Which of 12 crystals of space group Fm-3m that contain bromine has a volume per atom of 31.72 Å³, within 1.00 Å³? Candidates are calculated one after another with PBEsol in VASP.

The mean atomic mass of each candidate is already known:

\begin{tabular}{lr}
\hline
candidate & mean atomic mass (u) \\
\hline
K2CrAgBr6 & 72 \\
Rb2CuPbBr6 & 92 \\
Rb2SbBr6 & 86 \\
Cs2NaYBr6 & 86 \\
Cs2NaScBr6 & 81 \\
Cs2AgSbBr6 & 97 \\
Cs2RbAsBr6 & 91 \\
Cs2InSbBr6 & 98 \\
Cs2AgAsBr6 & 93 \\
Ba2NaBrO6 & 47 \\
Cs2AgBiBr6 & 106 \\
Ba2LiBrO6 & 46 \\
\hline
\end{tabular}

In earlier results for crystals of space group Fm-3m that contain bromine, crystals whose mean atomic mass is higher mostly had a larger volume per atom. The search follows this rule within the family.

Starting with Cs2AgSbBr6 gives 34.00 Å³. With the result too high, Rb2CuPbBr6 is chosen for its lower mean atomic mass of 92 u. It returns 31.76 Å³. With this result, the crystal sought has been found, and the search stops after two runs.